This brief searches 9 crystals of space group F-43m that contain germanium for one whose bulk modulus is 71.2 GPa, to within 7.0 GPa. Each candidate is calculated in turn with PET-OMAD-S, using UPET 0.3.1. The formation energy of each candidate is known from earlier calculations and is listed below.

| candidate | formation energy (eV/atom) |
|---|---|
| Li2ZnGe | −0.35 |
| Li2AuGe | −0.51 |
| GeSn14C | 0.20 |
| Li2CuGe | −0.34 |
| Hf5GeN8 | −1.48 |
| Si7GeC8 | −0.19 |
| ZrSi4GeN8 | −0.96 |
| Li2AgGe | −0.34 |
| GeSn5N8 | 0.06 |

Among crystals of space group F-43m that contain germanium, a higher formation energy mostly goes with a lower bulk modulus, according to earlier results. The search uses this to choose the next candidate. First in line is Li2AgGe, with a calculated value of 58.1 GPa. The result lies below the target. The next candidate therefore has a lower formation energy: Li2ZnGe, at −0.35 eV/atom, which gives 51.2 GPa. For Li2ZnGe, the result moved away from the target. This shows that the formation energy is not the whole story. The search goes on from here. Since the value is too low, we turn to Li2AuGe, with a lower formation energy of −0.51 eV/atom. The result is 70.4 GPa. With this result, the search has found its crystal after three runs.